### Selecting by band gap from a set of crystals of space group P6_3mc that contain oxygen

The task is to find, among 11 crystals of space group P6_3mc that contain oxygen, one whose band gap is 2.65 eV to within 0.20 eV. Each candidate is calculated in turn with PBE in GPAW 26.7.0. We start from known values. The volume per atom of each candidate has been calculated before, and the table shows the results.

| candidate | volume per atom (Å³) |
|---|---|
| ZrSiO4 | 23.8 |
| AlGaCO | 10.9 |
| Mg6SiO8 | 14.8 |
| TiSiO4 | 21.1 |
| MgZn2O3 | 12.3 |
| AlInCO | 12.6 |
| ZnO | 12.3 |
| SiSn6O8 | 19.1 |
| AlTlCO | 13.8 |
| ScAlCO | 11.8 |
| HfSiO4 | 23.8 |

Among crystals of space group P6_3mc that contain oxygen, a larger volume per atom mostly goes with a larger band gap, according to earlier results. This helps us choose the next candidate.

The first candidate is ZnO, and its band gap comes out as 0.67 eV. We are below the target, so we move to SiSn6O8, with a larger volume per atom of 19.1 Å³. Its result is 1.90 eV. Since the value is too low, we look for a larger volume per atom. TiSiO4, at 21.1 Å³, gives 4.02 eV. At this point the search stops without a match. From the results so far and the rule that guided the search, the crystal we want should have a volume per atom between 19.1 Å³ and 21.1 Å³, yet none of the untried candidates falls in that range. The closest result came from SiSn6O8, with 1.90 eV.